Selecting among crystals of space group Cm by band gap

Goal: a band gap of 0.786 eV, within 0.030 eV, among 8 crystals of space group Cm. Candidates are run singly with G0W0@PBEsol in VASP 6.6.1. Geometries come from an earlier relaxation with PBEsol. Candidates and their mean atomic mass, known beforehand:

```
candidate    mean atomic mass (u)
AlGaS3                         39
GaInN2                         53
Tl3AsSe2S                     125
Al2In3SbAs4                    82
Al2In3SbP4                     64
Cs2Ge2I3Br3                   103
Tl2Ge2I3Br3                   117
Ga2AsP                         61
```

The choice is guided by earlier results for crystals of space group Cm: where the mean atomic mass is higher, the band gap is mostly smaller. First run: Ga2AsP, giving 1.611 eV. Cs2Ge2I3Br3 follows, chosen for its higher mean atomic mass of 103 u. Result: 0.934 eV. Linear estimate: mean atomic mass near 112 u. The nearest remaining candidate, Tl2Ge2I3Br3 at 117 u, gives 0.859 eV. The result is above target. Next is Tl3AsSe2S, with a higher mean atomic mass of 125 u, giving 0.774 eV. The target is met within the tolerance, and this crystal ends the search.